The aim was to find which of 10 crystals that contain boron has an estimated Vickers hardness of 4 GPa, within 1 GPa. Candidates were calculated one after another using PET-OMAD-S in UPET. Earlier calculations provide the volume per atom for every candidate. These values are given in the following table.

```json
[
  {"candidate": "AlB2P3 (Imm2)", "volume per atom (Å³)": 14.1},
  {"candidate": "B4Sb3As (P-43m)", "volume per atom (Å³)": 16.7},
  {"candidate": "InBSb2 (P3m1)", "volume per atom (Å³)": 25.0},
  {"candidate": "B3PN2 (I-4m2)", "volume per atom (Å³)": 7.6},
  {"candidate": "AlB3P4 (P-43m)", "volume per atom (Å³)": 13.7},
  {"candidate": "AlB4Sb2As3 (Imm2)", "volume per atom (Å³)": 16.9},
  {"candidate": "GaB4As5 (Cm)", "volume per atom (Å³)": 15.1},
  {"candidate": "AlBSbP (R3m)", "volume per atom (Å³)": 19.2},
  {"candidate": "AlBN2 (P-4m2)", "volume per atom (Å³)": 8.1},
  {"candidate": "InBAsP (Pmm2)", "volume per atom (Å³)": 18.6}
]
```

The search is guided by a trend seen in earlier results for crystals that contain boron. In these, a larger volume per atom is mostly accompanied by a lower estimated Vickers hardness. The first calculation, for GaB4As5, gave 13 GPa. To lower the result, the next candidate needed a larger volume per atom. AlBSbP, with 19.2 Å³, gave 8 GPa. Since the value was above the target, we chose a crystal with a larger volume per atom. The choice was InBSb2, at 25.0 Å³, which gave 3 GPa. It is therefore the crystal that was looked for. The search required three runs.